The density of CuAg5As2S8 (C2) as a function of pressure

At which pressure does the density of CuAg5As2S8 (C2) come to 4.86 g/cm³, within 0.01 g/cm³? We answer this with HSE06 calculations in VASP 6.6.1. Runs are available at 0, 0.5, 1, 1.5 and 2 GPa and at no other setting.

The search begins at 0 GPa, which gives 4.73 g/cm³. The value so far is too low. Since pressure raises the density, the search moves to 0.5 GPa, which gives 4.78 g/cm³.

The last two runs define a straight line that hits the target at about 1.30 GPa. We calculate at the nearest available setting, 1.5 GPa, which gives 4.86 g/cm³. The value is close enough to the target, so the search concludes after three runs.